The task is to find, among 11 crystals that contain silver, one with a density of 9.92 g/cm³ within 0.10 g/cm³. Candidates are calculated one by one with PBE in VASP 6.6.1.

The mean atomic mass of the candidates, known in advance, is listed below.

```
candidate  structure  mean atomic mass (u)
Ag2PdS2         Pnnm                    77
Ag2Cl3F       P6/mmm                    57
AgCl            Imm2                    72
AgO             Cccm                    62
Sr4AgRu       P6/mmm                    93
Ag2Pd         rutile                   107
AgBr3         I4/mmm                    87
Sc2AgAu3      P6/mmm                   131
AgCl          P6/mmm                    72
CuAgS2          P3m1                    59
AgSn2         P6/mmm                   115
```

Earlier results for crystals that contain silver show that those with a higher mean atomic mass mostly have a higher density. This guides the choice among the candidates.

The search starts with AgCl (Imm2), which gives 5.39 g/cm³. The value is too low. With a higher mean atomic mass of 131 u, Sc2AgAu3 is next and gives 9.97 g/cm³. This crystal meets the target of 9.92 g/cm³ within the tolerance and is the one that was looked for.